## The minimum direct gap of crystals of three elements and the search for a target value

Using revPBE+D3(BJ) in VASP 6.6.1, we calculate the minimum direct gap of 15 crystals of three elements one by one until a value of 6.59 eV, within 0.30 eV, is found.

For each candidate, the formation energy is already known from earlier calculations, and we list it below.

```
candidate,structure,formation energy (eV/atom)
AlB5N6,P-6m2,-0.68
MgZnO2,Pmn2_1,-2.01
Ga2TeSe,R3m,-0.39
Al2SbAs,R3m,-0.14
Si2CO2,I-4m2,-1.56
MgZn5O6,P3m1,-1.56
SrMg2F6,P-3m1,-3.48
MgZnO2,P3m1,-2.01
MgZnO2,R-3m,-2.06
SrCd2F6,P-3m1,-2.71
SrCa2F6,P-3m1,-3.93
Al2TeSe,R3m,-0.38
Ge3Sn3N8,R3,0.15
AgHF2,R-3m,-1.17
LiHF2,R-3m,-2.29
```

We know from earlier results that, within crystals of three elements, a higher formation energy usually comes with a smaller minimum direct gap, and we let this guide the choice. For SrCa2F6, the first candidate, the calculation yields 7.35 eV. The result lies above the target, and we therefore turn to a crystal with a higher formation energy: SrCd2F6, whose formation energy is -2.71 eV/atom. It gives 4.11 eV. From a straight line through the two latest results, the target should be near a formation energy of -3.64 eV/atom. The nearest candidate left is SrMg2F6, at -3.48 eV/atom, with a result of 6.52 eV. With this value inside the tolerance, the search is complete after three runs, and this crystal is the one sought.